## Search over pressure for a prescribed mean nearest-neighbour distance of HfSiC2 (P6_3mc)

Objective: find the pressure at which the mean nearest-neighbour distance of HfSiC2 (P6_3mc) reaches 1.938 Å within 0.002 Å. Each run is a PBEsol calculation in VASP 6.6.1. Runs are available only at the following settings: 0, 2.5, 5, 7.5 and 10 GPa.

Run 1, at 0 GPa: 1.945 Å.

The current result is too high. It is known that pressure usually brings the atoms closer together. Accordingly, 2.5 GPa is chosen next. Result: 1.937 Å.

This is within the tolerance, and the search ends.